At which biaxial strain in the (0001) plane does the mean nearest-neighbour distance of Zn2CdS3 (P3m1) come to 2.382 Å, within 0.001 Å? This question is answered here with PBE calculations in CP2K. Only the settings -2.4, -1.2, 0, +1.2 and +2.4 % were available for the runs.

At 0 %, the first calculation gives 2.387 Å.

Physics gives a clear hint here: stretching a crystal usually moves its atoms apart. With the value too high, the next setting to try was -1.2 %, and it produced 2.382 Å. Finally, -1.2 % gives 2.382 Å, meeting the target of 2.382 Å after two runs.